# Cu (fcc): finding the shear strain ε_xy that gives the wanted energy above the undeformed crystal

Goal for Cu (fcc): find the shear strain ε_xy that gives an energy above the undeformed crystal of 3.3 meV/atom, to within 0.2 meV/atom. Runs are done in the unnamed code at the PBE level. Calculations are limited to +0.29, +0.57, +0.86, +1.14, +1.43, +1.71 and +2 %.

Starting at +0.29 %, the calculation gives 0.1 meV/atom. The energy rises as the crystal is deformed further. With the value too low, that points to +1.14 % as the next setting. Result: 1.5 meV/atom. The last step went the right way but not far enough. Further on, at +1.71 %, the value is 3.4 meV/atom. Close enough to 3.3 meV/atom. Stopped after three runs.

In the order they were carried out, the runs were as follows.

\begin{tabular}{lr}
\hline
strain (\%) & energy above the undeformed crystal (meV/atom) \\
\hline
0.29 & 0.1 \\
1.14 & 1.5 \\
1.71 & 3.4 \\
\hline
\end{tabular}